Among 10 crystals of space group Fm-3m, which reaches a formation energy of −1.50 eV/atom to within 0.08 eV/atom? VASP 6.6.1 calculations with r2SCAN, one candidate at a time, will tell. The candidates and their mean nearest-neighbour distances, as obtained in earlier calculations:

| candidate | mean nearest-neighbour distance (Å) |
|---|---|
| K2WBr6 | 2.78 |
| Ca6GeO8 | 2.18 |
| NaNb2BiO6 | 2.17 |
| KLi2InF6 | 2.32 |
| Sr2OsGeO6 | 2.07 |
| ZrHfPb2O6 | 2.23 |
| Sr2ZrHfO6 | 2.23 |
| LaScAl2O6 | 2.01 |
| SrHf2PbO6 | 2.22 |
| K2PbBrF6 | 2.42 |

Earlier results for crystals of space group Fm-3m show that those with a larger mean nearest-neighbour distance mostly have a higher formation energy. This guides the choice of candidates.

The first candidate is KLi2InF6, with a formation energy of −2.59 eV/atom. Too low, so next comes a crystal with a larger mean nearest-neighbour distance: K2WBr6, at 2.78 Å. It gives −1.27 eV/atom. Too high, so next comes a crystal with a smaller mean nearest-neighbour distance: K2PbBrF6, at 2.42 Å. It gives −2.07 eV/atom. Outcome after three runs: no hit. The expected range for the mean nearest-neighbour distance is 2.42 Å to 2.78 Å, and no candidate left untried lies in it. The value for K2WBr6 came closest, at −1.27 eV/atom.